Calculations with CHGNet 0.3.0+D3(BJ) in the chgnet package are performed on one candidate at a time to find which of 12 sheets that contain tellurium has an energy above the bulk of 0.357 J/m², within 0.010 J/m². The following table lists the candidates together with their mean nearest-neighbour distance, taken from earlier calculations.

```
candidate,form,mean nearest-neighbour distance (Å)
Bi2Te3,2 layers,3.10
WTeSe,3 layers,2.62
BiSbTe3,3 layers,3.05
As2Te3,single layer,2.78
Sb2Te2Se,single layer,2.97
MnBi2Te4,single layer,2.94
Sb2Te3,3 layers,3.02
Sb4Te3Se3,single layer,2.90
MnBi2Te2Se2,2 layers,2.87
W2TeS3,single layer,2.45
Ga2TeSe,3 layers,2.51
MoTeSe,2 layers,2.61
```

For sheets that contain tellurium, it is known from earlier results that the energy above the bulk is mostly lower where the mean nearest-neighbour distance is larger. This relation served as a guide in the search.

The search is begun with Sb2Te2Se, giving 0.387 J/m². To lower the result, a crystal with a larger mean nearest-neighbour distance is selected: Sb2Te3 (3.02 Å). Its calculation yields 0.379 J/m². This result is too high, so a crystal with a larger mean nearest-neighbour distance is taken next: BiSbTe3, with a mean nearest-neighbour distance of 3.05 Å. It gives 0.382 J/m². The result for BiSbTe3 moved away from the target, contrary to the rule of thumb, so the mean nearest-neighbour distance alone does not decide the outcome. The search is nevertheless continued. To lower the result, a crystal with a larger mean nearest-neighbour distance is selected: Bi2Te3 (3.10 Å). Its calculation yields 0.355 J/m². This crystal is therefore the one that was sought, and the search was concluded after four runs.